The biaxial strain in the (001) plane at which CaZnCd (Ima2) reaches the mean nearest-neighbour distance I was after

For CaZnCd (Ima2), I searched for the biaxial strain in the (001) plane that sets its mean nearest-neighbour distance to 2.8153 Å, within 0.0050 Å, using PBE in VASP. Only the following settings could be computed: -3, -1.5, 0, +1.5 and +3 %.

At 0 %, the result is 2.8697 Å. So far the value was too high. It is well established that stretching a crystal usually moves its atoms apart, so the next setting to try was -3 %, and it gave 2.8122 Å.

This is within the tolerance, so the search is over. If I interpolate between my runs, the value should be exactly 2.8153 Å near -2.84 %.